Search for a specified density in crystals of two elements

Using r2SCAN+D3(BJ)-ATM in the unnamed code, we calculate the density of 14 crystals of two elements one by one until a value of 4.384 g/cm³, within 0.200 g/cm³, is found. The candidates and their known mean atomic mass are as follows.

| candidate | mean atomic mass (u) |
|---|---|
| HgTe (zinc blende) | 164 |
| MoN (P6_3/mmc) | 55 |
| InTe (P6_3/mmc) | 121 |
| Al2O3 (Pna2_1) | 20 |
| C5Cl4 (P2_1/c) | 22 |
| CuS (P6_3mc) | 48 |
| SnS2 (CdI2 type) | 61 |
| BaC2 (C2/m) | 54 |
| SiO2 (rutile) | 20 |
| HfSe2 (P2_1/c) | 112 |
| GaS (NiAs type) | 51 |
| BN (wurtzite) | 12 |
| MgSe (zinc blende) | 52 |
| SiS2 (I-42d) | 31 |

Earlier results for crystals of two elements link a higher mean atomic mass to a higher density in most cases, and the candidates are chosen accordingly.

The first candidate is BaC2, with a calculated density of 3.857 g/cm³. Since the result falls short of the target, the next candidate has a higher mean atomic mass. This is SnS2 (61 u), which gives 4.355 g/cm³. This matches the target of 4.384 g/cm³, so the search ends with this crystal.